**Matching a target volume per atom within a set of crystals of three elements**

Among 14 crystals of three elements, we look for one with a volume per atom of 14.161 Å³, within 0.500 Å³, calculating the volume per atom with AM05 in SIESTA 5.4.2 for one candidate at a time.

The mean atomic mass of each candidate is already available, as the following table shows.

```
candidate     structure  mean atomic mass (u)
YIn4N5           I4/mmm                    62
MnInNi2         Heusler                    72
LiZnN      half-Heusler                    29
NbMoN2             P3m1                    54
La3ScO6              R3                    56
TiSnO4             Cmmm                    38
Al5AsP4              Cm                    33
CuInS2            I-42d                    61
CoPt3Si4             Pm                    95
Sr4IBr7              Cm                    86
Zr4C3N            Pm-3m                    52
TiGeO4            P-4m2                    31
CaSO4            I4_1/a                    23
RbBiO2             C2/c                    82
```

Earlier results for crystals of three elements show that those with a higher mean atomic mass mostly have a larger volume per atom, and we use this to guide the choice among them.

The first candidate is TiSnO4, with a volume per atom of 11.481 Å³.

Being below the target, this calls for a candidate with a higher mean atomic mass. Zr4C3N, at 52 u, gives 12.508 Å³.

Drawing a straight line through the last two points, we expect the target at a mean atomic mass of roughly 75 u. MnInNi2, at 72 u, is the nearest of those remaining and gives 13.361 Å³.

From a linear estimate based on the last two results, the target corresponds to a mean atomic mass near 91 u. The closest remaining candidate is CoPt3Si4 (95 u), which yields 13.938 Å³.

This is close enough to 14.161 Å³ to satisfy the tolerance, and we take this crystal as the result.